Sought: which of 11 crystals of three elements has a transverse speed of sound of 4.149 km/s, within 0.100 km/s. The transverse speed of sound is calculated with SevenNet-l3i5+D3(BJ) in SevenNet 0.13.0, one candidate at a time.

Known volume per atom of the candidates, from previous calculations:

| candidate | structure | volume per atom (Å³) |
|---|---|---|
| Sc4AlN5 | R-3m | 10.608 |
| Ti2SN2 | Cmc2_1 | 16.891 |
| Li9Bi2Sb | Immm | 17.370 |
| ScBiO4 | I-4 | 28.335 |
| GaAlN2 | P3m1 | 10.936 |
| ScInN2 | Fd-3m | 12.035 |
| Al2PO5 | P-1 | 9.896 |
| SnSiO4 | C2 | 17.354 |
| ZrHfO4 | P2_1/c | 12.850 |
| HfRhBi | half-Heusler | 21.494 |
| Ga3InN4 | P-43m | 12.511 |

Earlier results for crystals of three elements show that those with a larger volume per atom mostly have a lower transverse speed of sound. This was used to guide the choice. The first candidate is ScBiO4, with a transverse speed of sound of 1.401 km/s. The value lies below the target. A smaller volume per atom is therefore sought, and SnSiO4, at 17.354 Å³, gives 1.878 km/s. Since the last value falls short of the target, a candidate with a smaller volume per atom is chosen. Al2PO5 (9.896 Å³) gives 4.184 km/s. The crystal sought has been found.